Among 11 crystals that contain tellurium, we are looking for one with a density of 3.75 g/cm³, within 0.20 g/cm³. We compute the density for one crystal after another, using PBE in the unnamed code.

The mean atomic mass is known for each crystal on the list:

| candidate | mean atomic mass (u) |
|---|---|
| Be7Te (P-3) | 24 |
| Si3BTe2 (P4/mmm) | 58 |
| BeTe (zinc blende) | 68 |
| ZnCd3Te4 (P-4m2) | 114 |
| BiTe4 (P6/mmm) | 144 |
| Pb3TeSe2 (P-3m1) | 151 |
| HgTe (NiAs type) | 164 |
| Si3Bi2Te2 (I4/mmm) | 108 |
| InTe4 (P6/mmm) | 125 |
| Ge2Sb2Te (P4/mmm) | 103 |
| Ca3Ru2Te (P-4m2) | 75 |

We can use a trend from earlier results: among crystals that contain tellurium, the mean atomic mass and the density mostly rise together. So when the density should be higher, we pick a candidate whose mean atomic mass is higher. First up is InTe4, with a density of 4.67 g/cm³. The result exceeds the target. The next choice, Si3Bi2Te2, has a lower mean atomic mass of 108 u and gives 6.14 g/cm³. With Si3Bi2Te2 we actually got further from the target, which the rule of thumb didn't predict. Clearly the mean atomic mass doesn't decide everything. To bring the value down I chose Si3BTe2, with a lower mean atomic mass (58 u). It gives 3.84 g/cm³. So this crystal is the one we wanted, and we are done.